### Searching crystals that contain nickel for a given maximum zone-centre phonon frequency without LO shift

Among 11 crystals that contain nickel, one is sought whose maximum zone-centre phonon frequency without LO shift is 656 cm⁻¹, within 8 cm⁻¹. Each candidate is calculated in turn, using MACE-MPA-0 in MACE. The following table collects known values. It lists the volume per atom of each candidate, as found in earlier calculations.

```
candidate    structure  volume per atom (Å³)
Mn2Zn3Ni        P4/mmm                13.059
Zr2NiPt         P2_1/m                18.211
Ni7PtSi6Ge2         Pm                12.913
Ni3Ag3Sn2           Pm                16.275
ZnFeCo2Ni4        Pmm2                11.365
Ni3Ag3Sn2        P-4m2                15.894
FeNi2TeO6           R3                11.133
Al3NiAg            R3m                15.354
NiRu3             Pmm2                13.194
CoNiPtRu          P4mm                12.925
FeNiSi4           R-3m                13.320
```

Earlier work on crystals that contain nickel gives a rule. A larger volume per atom mostly means a lower maximum zone-centre phonon frequency without LO shift. The search follows this rule.

The search begins with CoNiPtRu, which gives 210 cm⁻¹. This falls short of the target. The next crystal, FeNi2TeO6, has a smaller volume per atom of 11.133 Å³. Its result is 654 cm⁻¹. This crystal is the one sought. The search took two runs.